**Finding a crystal with a given change in volume per atom among selenium-doped crystals**

Which of 14 selenium-doped crystals has a change in volume per atom of 1.374 %, within 0.200 %? To find out, we calculate the change in volume per atom with PBEsol in the unnamed plane-wave code, one candidate at a time. Before starting, it helps to look at the distance to the site's neighbours of the candidates, which earlier calculations have already provided.

| candidate | crystal structure | defect | mean distance to neighbours (Å) |
|---|---|---|---|
| ZnTe | P6_422 | Se-doped, cell of 24 atoms | 2.518 |
| W2MoN3 | P-6m2 | Se-doped, +2% biaxial strain in the (0001) plane, cell of 24 atoms | 2.404 |
| Sr3Si2Sb4 | C2/c | Se-doped, cell of 36 atoms | 2.409 |
| BaScIO2 | Cmcm | Se-doped, cell of 30 atoms | 3.942 |
| Al5GaAs3N3 | P3m1 | Se-doped, cell of 48 atoms | 2.464 |
| K2PtCl4 | P4/mmm | Se-doped, cell of 28 atoms | 2.334 |
| ZnS | zinc blende | Se-doped, cell of 54 atoms | 2.607 |
| NbP | I4_1md | Se-doped, cell of 36 atoms | 2.571 |
| Rb3Cr2Cl9 | P6_3/mmc | Se-doped, cell of 28 atoms | 2.382 |
| ZnCd5S6 | P3m1 | Se-doped, cell of 36 atoms | 2.553 |
| SrAl4O7 | C2/c | Se-doped, cell of 24 atoms | 2.380 |
| ZnO | rock salt | Se-doped, cell of 54 atoms | 2.362 |
| PbTiO3 | P4mm | Se-doped, cell of 40 atoms | 2.006 |
| Ag4I3Br | P3m1 | Se-doped, cell of 32 atoms | 2.512 |

Among selenium-doped crystals, earlier results show that the change in volume per atom is mostly smaller when the distance to the site's neighbours is larger. This guided which candidate we tried.

We start with Se-doped ZnCd5S6. Its change in volume per atom is 0.750 %.

This is too low, so we next take a crystal with a smaller distance to the site's neighbours: Se-doped Sr3Si2Sb4, whose distance to the site's neighbours is 2.409 Å. It gives −1.442 %.

Against the rule of thumb, Se-doped Sr3Si2Sb4 takes us further from the target. The distance to the site's neighbours is clearly not the whole story, but the search goes on. Since we are below the target, we look for a smaller distance to the site's neighbours. For Se-doped PbTiO3 it is 2.006 Å, and the result is 3.763 %.

If the result changes linearly with the distance to the site's neighbours through the last two points, the target lies at about 2.191 Å. We therefore take Se-doped K2PtCl4, whose distance to the site's neighbours of 2.334 Å is the closest left, and get 1.344 %.

This is the crystal we were looking for, so the search ends here after four runs.